We had 9 films that contain antimony and wanted one with an ionisation energy of 4.33 eV, give or take 0.06 eV. Each candidate took its own WC calculation in SIESTA, one after the other.

Earlier calculations had already given us the band gap of all the candidates. They are listed here.

```
candidate        crystal structure                     film  band gap (eV)
LuScBiSb(11-20)                R3m                    4.3 Å            0.4
CdSb(001)                     Pbca                    4.3 Å            1.1
AlInSbN(11-20)                P3m1                    3.9 Å            1.5
SrCuSb(11-20)             P6_3/mmc                    8.9 Å            1.0
Sn2Sb2Se5(010)                  Cm                    5.9 Å            1.1
AlInSbN3(100)                    –  10 Å, Sb at the surface            1.9
MgGeSb2(11-20)                P3m1                    4.4 Å            0.8
In2SbAs(11-20)                 R3m                    4.4 Å            1.4
NaZnSb(100)                 P4/nmm                    8.8 Å            0.3
```

Earlier work on films that contain antimony had shown that a larger band gap mostly meant a higher ionisation energy, so we chose accordingly.

The first candidate was MgGeSb2(11-20), and its ionisation energy came out as 5.01 eV.

Since the result was above the target, we moved to a smaller band gap and took NaZnSb(100) (0.3 eV), which gave 3.23 eV.

Joining the last two results with a straight line, we put the target at a band gap of roughly 0.6 eV. We took LuScBiSb(11-20), the closest one left at 0.4 eV, and got 4.21 eV.

Here is how this one ended. We were aiming for 4.33 eV, and by then the results and the search rule had narrowed the band gap to the range from 0.4 eV to 0.8 eV. None of the candidates still untried fell inside it, so the search stopped. The closest value came from LuScBiSb(11-20), with 4.21 eV.